Screening crystals that contain sodium by their band gap

Our question is which of 13 crystals that contain sodium has a band gap equal to 2.12 eV, within a tolerance of 0.09 eV. We answer it by calculating one candidate at a time, with PBEsol in GPAW with local orbitals. All structures had been relaxed beforehand, using r2SCAN. Before we begin, we collect the known values of mean atomic mass for all candidates in a table.

\begin{tabular}{lrr}
\hline
candidate & structure & mean atomic mass (u) \\
\hline
NaInSe2 & I-42d & 74 \\
NaSr2SiBr & P4mm & 61 \\
NaYSe2 & R-3m & 67 \\
NaSr2SiCl & P4mm & 52 \\
Na3Y3Se5S & Cm & 64 \\
KNaH2Se2 & Pm & 37 \\
NaBeSb & P6\_3/mmc & 51 \\
KNaH2S2 & Pm & 21 \\
NaSr2SiI & P4mm & 71 \\
NaYSeS & Cm & 56 \\
NaYS2 & R-3m & 44 \\
NaInS2 & I-42d & 50 \\
NaBeAs & P6\_3/mmc & 36 \\
\hline
\end{tabular}

To choose among the candidates, we can draw on earlier results for crystals that contain sodium. In these, crystals with a higher mean atomic mass mostly have a smaller band gap.

The first candidate is NaInS2, with a calculated band gap of 1.95 eV. Since the value is too low, the next candidate should have a lower mean atomic mass. We take KNaH2Se2 (37 u) and find 2.27 eV. If we draw a straight line through the last two results, we expect the target near a mean atomic mass of 43 u. The closest remaining crystal is NaYS2 (44 u), which yields 2.18 eV. Its value matches the target of 2.12 eV within the tolerance, so this crystal is the one we sought.